## Finding the share of Si replaced by Sn that gives SiGe (wurtzite) a target Debye temperature

The study seeks the share of Si replaced by Sn at which SiGe (wurtzite) has a Debye temperature of 261.30 K, within 6.00 K. We run GFN1-xTB in tblite to find it. Runs are available at 0, 33.3, 66.7 and 83.3 % and at no other setting.

At 0 %, the first calculation yields 378.61 K. With the first run at an end setting already too high, the search continues in the one direction left open. It tries 33.3 % and obtains 314.93 K. A straight line through the two latest points meets the target near 61 %. At 66.7 %, the closest available setting, we obtain 258.24 K. The result lies within the tolerance, which ends the search after three runs.

The next table gives each run from the description above in its original order.

```
share replaced (%)  elastic Debye temperature (K)
0                                          378.61
33.3                                       314.93
66.7                                       258.24
```